### Selection of a crystal with a required ionisation energy from films with (010) faces

The aim is to identify, among 10 films with (010) faces, one whose ionisation energy equals 4.39 eV within 0.05 eV. Each candidate is calculated separately in SIESTA using LDA. Relaxation of the crystal structures had been carried out beforehand with PBEsol. The following table lists the band gap of the candidates, taken from previous calculations.

| candidate | crystal structure | film | band gap (eV) |
|---|---|---|---|
| Y2Hf2O7(010) | C2/m | 4.7 Å | 3.29 |
| Si5Sn(010) | Imm2 | 17.8 Å, H-capped | 0.44 |
| Mg4ZnO5(010) | Immm | 6.3 Å | 2.95 |
| SiGeP2(010) | Cm | 3.5 Å | 0.50 |
| Ge2TeS(010) | Cm | 4.0 Å | 0.82 |
| ZnCd3Se2S2(010) | Cm | 8.3 Å | 1.94 |
| MnZnCdTe3(010) | Imm2 | 8.8 Å | 0.35 |
| SiO2(010) | Cc | 8.7 Å | 1.62 |
| Mg4TeSe3(010) | Cm | 10.8 Å | 2.57 |
| CsPbBr3(010) | Pnma | 9.1 Å | 3.11 |

In earlier results for films with (010) faces, those with a larger band gap have, for the most part, a higher ionisation energy. The selection of candidates takes this into account. The initial calculation, for Mg4ZnO5(010), returns 5.11 eV. Too high, so ZnCd3Se2S2(010) is tried next, with a smaller band gap of 1.94 eV. Its result is 6.10 eV. With ZnCd3Se2S2(010), the value departs from the target rather than approaching it, so the band gap cannot be the sole guide. The search is continued. With the value too high, Si5Sn(010) is chosen next for its smaller band gap of 0.44 eV. The calculation returns 4.38 eV. Si5Sn(010) meets the target, with 4.38 eV, after three runs.